**Searching crystals of space group P-43m for the desired volume per atom**

Among 11 crystals of space group P-43m, the one with a volume per atom of 31.02 Å³, within 0.90 Å³, was sought by calculating one candidate after another with LAK in VASP. Each candidate's mean atomic mass, available before the search, appears in the table below.

| candidate | mean atomic mass (u) |
|---|---|
| Be4SeS3 | 26 |
| Si3Ge5 | 56 |
| GaAl3N4 | 26 |
| GeC7 | 20 |
| Li3VS4 | 25 |
| Zr3GeO8 | 40 |
| SnC7 | 25 |
| SiC7 | 14 |
| Ge3C5 | 35 |
| In4SbAs3 | 101 |
| Al3GaSb4 | 80 |

Since earlier results for crystals of space group P-43m mostly pair a higher mean atomic mass with a larger volume per atom, candidates were chosen with this in mind.

1. Starting with Be4SeS3, the calculation yields 15.34 Å³.
2. As the result falls short of the target, Al3GaSb4, with a higher mean atomic mass of 80 u, is calculated next and gives 30.74 Å³.

This is the crystal the search was looking for, so no further candidates were examined.